Which of the mercury-doped crystals has the wanted change in volume per atom

Using the unnamed code with rVV10, the change in volume per atom is calculated for one of 10 mercury-doped crystals after another, until one comes within 0.04 % of −0.25 %. Earlier calculations already give the distance to the site's neighbours for every candidate, as listed here.

| candidate | crystal structure | defect | mean distance to neighbours (Å) |
|---|---|---|---|
| AlGa5In2Se8 | P3m1 | Hg-doped, cell of 64 atoms | 2.679 |
| Bi3SbTe5Se | Cm | Hg-doped, cell of 40 atoms | 3.291 |
| GeSb4Te6S | P-3m1 | Hg-doped, cell of 48 atoms | 3.146 |
| Sb2Te2Se | R-3m | Hg-doped, cell of 35 atoms | 3.106 |
| Sn2Sb2Te4S | P-3m1 | Hg-doped, cell of 36 atoms | 3.187 |
| Zn3In2Te6 | P3m1 | Hg-doped, cell of 33 atoms | 2.875 |
| GaS | R-3m | Hg-doped, cell of 28 atoms | 2.615 |
| ScGeSbTe4 | R3m | Hg-doped, cell of 28 atoms | 3.199 |
| InSe | P6_3/mmc | Hg-doped, cell of 32 atoms | 2.761 |
| GeBi2Te4 | R-3m | Hg-doped, cell of 28 atoms | 3.220 |

Among mercury-doped crystals, a larger distance to the site's neighbours has mostly gone with a smaller change in volume per atom in earlier results. That is a useful guide for picking the next candidate.

First up is Hg-doped Sn2Sb2Te4S, with a result of −0.90 %.

To bring the value up, a crystal with a smaller distance to the site's neighbours is needed. Hg-doped Zn3In2Te6, with a distance to the site's neighbours of 2.875 Å, gives −0.27 %.

That is close enough to −0.25 %, which makes this the crystal the search was after.